A wanted Debye temperature sought among crystals of three elements

A Debye temperature of 264.8 K, to within 10.0 K, is the aim of a search among 12 crystals of three elements. Candidates are calculated one at a time with MACE-MPA-0 in MACE. Earlier calculations give the following values of the mean nearest-neighbour distance for the candidates.

\begin{tabular}{lr}
\hline
candidate & mean nearest-neighbour distance (Å) \\
\hline
Ta2Nb4O15 (Cm) & 1.9440 \\
Ta3Co2Cu (P4/mmm) & 2.6814 \\
Al2B3Sb5 (C2) & 2.3805 \\
TmInAg2 (Heusler) & 3.0089 \\
PdSeS (P2\_13) & 2.3478 \\
MgMn5Ir2 (Amm2) & 2.6251 \\
AlCuAg2 (P3m1) & 2.6402 \\
Sn4Se3S5 (R3m) & 2.6359 \\
In3Pd8Sn (P-6m2) & 2.7130 \\
Co5CuAg6 (P3m1) & 2.6309 \\
Lu2Hf2O7 (Fd-3m) & 2.1155 \\
CoNi6Pt (P4/mmm) & 2.4973 \\
\hline
\end{tabular}

Earlier results for crystals of three elements show that a larger mean nearest-neighbour distance mostly goes with a lower Debye temperature. This is used to guide the choice.

As the first candidate, Ta2Nb4O15 is calculated, and its Debye temperature comes out as 326.9 K.

This is too high, so a crystal with a larger mean nearest-neighbour distance is taken next: Lu2Hf2O7, with 2.1155 Å. It gives 465.7 K.

Contrary to the rule of thumb, Lu2Hf2O7 gives a value further from the target, which shows that the mean nearest-neighbour distance is not the only factor. The search goes on. Since the target has been exceeded, Ta3Co2Cu is chosen for its larger mean nearest-neighbour distance of 2.6814 Å, and it gives 267.8 K.

This crystal matches the target of 264.8 K, and the search is stopped.